The aim was to find the biaxial strain in the (0001) plane that brings the minimum direct gap of ZnSiN2 (P3m1) to 2.236 eV, within 0.010 eV. The calculations used HSE06@PBE in GPAW. The geometries come from an earlier relaxation with PBEsol. Runs can be performed at -0.75, 0, +0.75 and +1.5 %, and at no other setting.

We started at -0.75 % and obtained 2.296 eV. The search began at an extreme setting. That run gave a value above the target. All remaining candidates therefore lie on one side. The next run, at 0 %, gives 2.232 eV. This lies within the tolerance of the target value. No further runs are needed. Between the runs, the value of 2.236 eV would be reached at roughly -0.047 %.